## Finding the biaxial strain in the (11-20) plane that gives SiSn (R-3m) the wanted mean nearest-neighbour distance

This section looks for the biaxial strain in the (11-20) plane that brings the mean nearest-neighbour distance of SiSn (R-3m) to 2.4544 Å within 0.0020 Å. Each run is a PBEsol calculation in VASP. The available settings are -1, 0, +1 and +2 %. Nothing in between can be computed.

Our starting point is 0 %, with a result of 2.4705 Å. The result so far is too high. Since stretching a crystal usually moves its atoms apart, the next run uses -1 %, which gives 2.4554 Å. The result lies within the tolerance, which completes the search.